We want the biaxial strain in the (0001) plane at which Ge4SnTe4Se (R3m) has a density of 5.60 g/cm³. A deviation of up to 0.01 g/cm³ is acceptable. The calculations use rVV10 in the unnamed plane-wave code. Runs are available only at -2.4, -1.2, 0, +1.2 and +2.4 %.

First run: at -1.2 %, the result is 5.71 g/cm³. So far the value is too high. We know that stretching a crystal usually lowers its density. The search therefore moves to 0 %. The result is 5.65 g/cm³. A straight line through the last two runs reaches the target at about +1.0 %. The nearest available setting is +1.2 %. It gives 5.59 g/cm³. This meets the target within the tolerance. The search took three runs.